Setting the Grüneisen parameter of Nb (bcc) by adjustment of the share of Nb replaced by Ta

The question is at which share of Nb replaced by Ta the Grüneisen parameter of Nb (bcc) reaches 1.64, to within 0.01. Calculations with UPET at the PET-OMAD-S level are used to answer it. Calculations are, however, available only at 0, 25, 50, 75 and 100 %, so the answer must be drawn from these settings alone.

The first run, at 50 %, gives 1.78. To learn how the value responds, a second calculation is carried out at 25 %, the first having come out too high. It yields 1.64. With 1.64 at 25 %, the target of 1.64 is met, after two runs.